Target: a transverse strain of -0.5 % for MgZn3Cd4O8 (Pm), within 0.1 %. The setting varied is strain along [001] under uniaxial stress, and the transverse strain is calculated with SevenNet-0 using SevenNet. Runs are available only at -2.4, -1.2, +1.2 and +2.4 %.

The first run, at -1.2 %, gives 0.5 %. So far the value is too high, and a crystal that is stretched in one direction usually shrinks across it. On that basis +2.4 % is next. Outcome: -0.9 %. From the last two points, a linear estimate places the target at about +1.4 %. The run at +1.2 %, the closest setting, returns -0.5 %. Since this is within tolerance, the search ends after three runs.